**Finding the strain along [1-100] under uniaxial stress that gives NaLiS2 (P6_3/mmc) a chosen transverse strain**

We seek the strain along [1-100] under uniaxial stress at which NaLiS2 (P6_3/mmc) has a transverse strain of 0.23 %, to within 0.05 %, and we use PBEsol in GPAW to find it. Our calculations admit no settings other than -1.6, -0.8, +0.8 and +1.6 %.

The search opens with a run at +0.8 %. It yields -0.23 %.

The value so far is too low. Since a crystal that is stretched in one direction usually shrinks across it, the next run moves to -0.8 %, which gives 0.23 %. This meets the target 0.23 % within the tolerance and ends the search after two runs.